## Which of the crystals that contain tantalum has the formation energy we need

I went looking among 13 crystals that contain tantalum for one with a formation energy of -2.523 eV/atom (tolerance 0.090 eV/atom), running the unnamed code with PBEsol on one candidate after another.

From earlier calculations, the mean nearest-neighbour distance of each candidate is already known:

```
candidate,mean nearest-neighbour distance (Å)
TaNbC2 (P-3m1),2.26
TaVCN (Cm),2.12
ZrTaV2Ge2 (P4mm),2.60
KNaTa2Se6 (P4/mmm),2.72
TaMoCN (P4/mmm),2.17
Ta2NbVSe16 (I422),2.56
Ca2TaAlO6 (Fm-3m),2.05
TiTaAlRh (P4mm),2.72
KLaTaFeO6 (P4mm),2.09
TiTaRu2 (P4/mmm),2.66
Ta3Pd2 (I4/mmm),2.73
ZrTaW2 (P2/m),2.79
TaMoN2 (P-6m2),2.19
```

Among crystals that contain tantalum, a larger mean nearest-neighbour distance has mostly gone with a higher formation energy in earlier results. I let that steer which candidate to try.

I began with KNaTa2Se6 and found a formation energy of -0.680 eV/atom. That was too high. I tried TaVCN next, with a mean nearest-neighbour distance of 2.12 Å, which is smaller, and found -0.741 eV/atom. Too high. Next I took Ca2TaAlO6, whose mean nearest-neighbour distance is smaller (2.05 Å), and got -3.110 eV/atom. Joining the last two results with a straight line, I expected the target at a mean nearest-neighbour distance of roughly 2.07 Å. So I took KLaTaFeO6 (2.09 Å) and got -2.563 eV/atom. So this is the crystal I was looking for, and I stopped after four runs.